## Adjustment of biaxial strain in the (11-20) plane to reach a chosen strain normal to the plane for Co3NiSi4 (R3)

The question addressed here is at which biaxial strain in the (11-20) plane the strain normal to the plane of Co3NiSi4 (R3) equals 1.55 % to within 0.20 %. Calculations with PET-OMAD-S in UPET are used to answer it. The available runs are restricted to the settings -2, -1, +1 and +2 %.

Starting at +1 %, the calculation returns -0.76 %. As the current value is too low and a crystal that is stretched in a plane usually gets thinner across it, the search moves to -1 %. The result there is 0.79 %. A straight line through the last two runs reaches the target at about -2.0 %. The nearest available setting is -2 %, which gives 1.65 %. This lies within the tolerance, and the search is complete after three runs.

Listed in chronological order, the runs were as follows.

| strain (%) | normal strain (%) |
|---|---|
| 1 | -0.76 |
| -1 | 0.79 |
| -2 | 1.65 |